Search for a specific shear modulus among crystals that contain cadmium

The question is which of 14 crystals that contain cadmium has a shear modulus of 97 GPa, within 3 GPa. The shear modulus was calculated for one candidate at a time, with MACE-MPA-0 in MACE.

Listed here is the mean nearest-neighbour distance of each candidate, as obtained in earlier calculations.

| candidate | mean nearest-neighbour distance (Å) |
|---|---|
| AlCd2Ni (Pm) | 2.5718 |
| In2Cd2O5 (P6_3/mmc) | 2.1909 |
| Mg3CdO4 (P-4m2) | 2.0224 |
| Cd2As2O7 (Fd-3m) | 1.9629 |
| Mg2Zn2CdO5 (Cm) | 2.0137 |
| Cd5TeSeS3 (Imm2) | 2.6293 |
| CdPt3 (Cu3Au type) | 2.8561 |
| MgZn2Cd2O5 (C2/m) | 2.1494 |
| VInCd2O6 (C2/m) | 1.9960 |
| Cd2SiGeO6 (R-3) | 1.9256 |
| In2CdSnO6 (P-6m2) | 2.1012 |
| Mg3CdO4 (P3m1) | 2.0097 |
| Mg5Cd2O7 (R-3m) | 2.1726 |
| MgCdSn2O6 (R3) | 2.0886 |

For crystals that contain cadmium, previous results indicate that the mean nearest-neighbour distance and the shear modulus tend to move in opposite directions: where the mean nearest-neighbour distance is larger, the shear modulus is mostly lower. This informs the order of candidates.

The first candidate is Mg3CdO4 (P3m1), with a calculated shear modulus of 36 GPa.

Since the result is below the target, I chose a crystal with a smaller mean nearest-neighbour distance, namely Cd2SiGeO6 (1.9256 Å), which gave 98 GPa.

With this result, the crystal sought has been found, after two runs.